**Screening crystals that contain barium for a target elastic constant C12**

Which of 12 crystals that contain barium has an elastic constant C12 of 56.23 GPa, within 3.00 GPa? The elastic constant C12 is calculated with r2SCAN in the unnamed plane-wave code, one candidate at a time. Each candidate's volume per atom, known from earlier calculations, is shown in the table.

```
candidate                  volume per atom (Å³)
Ba2SrRuO6 (R-3)                           15.55
BaCaTi2O6 (Fm-3m)                         12.12
BaWO4 (I4_1/a)                            16.83
Ba2AlOsS6 (Fm-3m)                         21.56
BaAlGe (P-6m2)                            28.48
BaCaSn2O6 (P4/mmm)                        13.51
BaClF (P4/nmm)                            23.42
BaSrHfSnO6 (P4/nmm)                       14.02
Ba2ZrHfO6 (P4/mmm)                        14.72
BaO2 (I4/mmm)                             16.59
BaCl2 (P-62m)                             29.45
BaTiO3 (cubic perovskite)                 12.74
```

Among crystals that contain barium, earlier results show that a larger volume per atom mostly goes with a lower elastic constant C12, and the choice follows this. A first calculation, for Ba2ZrHfO6, returns 86.06 GPa. With the value too high, BaWO4 is tried next for its larger volume per atom of 16.83 Å³. Result: 57.44 GPa. With a result matching 56.23 GPa, this crystal is the one looked for. It took two runs.